The task in this entry is to find the strain along [100] under uniaxial stress at which the minimum direct gap of Zr2HfGeO8 (P1) comes to 3.91 eV, with a tolerance of 0.01 eV. I use PBE in VASP. Only the settings -1.5, -0.75, 0, +0.75 and +1.5 % are open to calculation.

I start at 0 % and obtain 4.00 eV. Too high. To find the direction I need a second point, and at −1.5 % I obtain 4.07 eV. On a straight line through the last two runs the target lies at about +1.93 %, so I go to +1.5 %, the nearest setting on offer. It gives 3.91 eV. With this value inside the tolerance, the search is complete after three runs.

The table below gathers every run from this entry, in the order I carried them out.

```
strain (%)  minimum direct gap (eV)
0                              4.00
−1.5                           4.07
1.5                            3.91
```